A search over strain along [100] under uniaxial stress for a chosen volume per atom of In2Ag3Sn (P4/mmm)

This search concerned the strain along [100] under uniaxial stress needed for In2Ag3Sn (P4/mmm) to reach a volume per atom of 20.917 Å³, within 0.006 Å³. The volume per atom was calculated with r2SCAN, using VASP. Runs could be performed only at 0, +0.75, +1.5 and +2.25 %.

The first value obtained, at 0 %, was 20.893 Å³. The value so far was too low. Since stretching a crystal usually gives it more volume, the next run used +1.5 %, which gave 20.968 Å³. A straight line through the last two runs reached the target at about +0.48 %. The nearest available setting was +0.75 %, which gave 20.919 Å³. This met the target within the tolerance, which concluded the search.